We searched 13 crystals that contain cadmium for one with a minimum direct gap of 1.085 eV, within 0.090 eV. Each candidate was calculated in turn with revPBE in FLEUR MaX-R8.1. We took the structures from earlier relaxations with PBEsol.

The known mean atomic mass of every candidate is listed below.

| candidate | structure | mean atomic mass (u) |
|---|---|---|
| Cd3HgTe4 | Cm | 131 |
| CdCl2 | Pnnm | 61 |
| Mg3Cd2O5 | I4/mmm | 38 |
| Na6CdBr8 | Fm-3m | 59 |
| CaCd2P2 | P-3m1 | 65 |
| MgCdSeS | R3m | 62 |
| CdS | NiAs type | 72 |
| CdPbO2 | P2_1/m | 88 |
| ZnCdSe2 | R3m | 84 |
| Cd2SeS | R3m | 84 |
| GaInCdO4 | R3m | 52 |
| Lu2CdSe4 | spinel | 111 |
| ZnCdTe2 | P3m1 | 108 |

We guided the choice by a trend seen in earlier results for crystals that contain cadmium. Those with a higher mean atomic mass mostly show a smaller minimum direct gap. The first candidate is CdS. Its minimum direct gap is 0.859 eV. The value is too low. The next candidate, CaCd2P2, has a lower mean atomic mass of 65 u and gives 1.058 eV. It is therefore the crystal we were looking for. The search took two runs.